# On the biaxial strain in the (0001) plane at which TiMn2 (P6_3/mmc) attains a set mean nearest-neighbour distance

For TiMn2 (P6_3/mmc), the biaxial strain in the (0001) plane is varied until the mean nearest-neighbour distance equals 2.450 Å within 0.003 Å. All runs use PBE in Quantum ESPRESSO. Runs are restricted to the settings -2.4, -1.2, 0, +1.2 and +2.4 %.

The first run is made at 0 %. Result: 2.473 Å. The value so far is too high. Since stretching a crystal usually moves its atoms apart, −2.4 % was run next. It gave 2.433 Å. A linear estimate from the last two runs puts the target near −1.4 %. The closest setting available is −1.2 %, which gives 2.452 Å. The target of 2.450 Å is met within the tolerance. The search is complete after three runs.

The runs are collected in the following table, in the order in which they were carried out.

<table>
<tr><th>strain (%)</th><th>mean nearest-neighbour distance (Å)</th></tr>
<tr><td>0</td><td>2.473</td></tr>
<tr><td>−2.4</td><td>2.433</td></tr>
<tr><td>−1.2</td><td>2.452</td></tr>
</table>